## Worked example: tuning the volume per atom of MgZnPI (P3m1) through the pressure

Problem: at which pressure does the volume per atom of MgZnPI (P3m1) reach 22.63 Å³, within 0.30 Å³? We answer this with PET-OMAD-S calculations in UPET 0.3.1. Calculations are available only at the following settings: 0, 2, 4 and 8 GPa.

At 0 GPa, the first result is 27.79 Å³. So far the result is too high. We know that pressure lowers the volume per atom. Following that, the next run uses 2 GPa and yields 26.14 Å³.

Next, a straight line through the two latest points suggests about 6.3 GPa. The nearest available choice, 8 GPa, yields 22.60 Å³. Since this result is within the tolerance of the target, no further run is needed.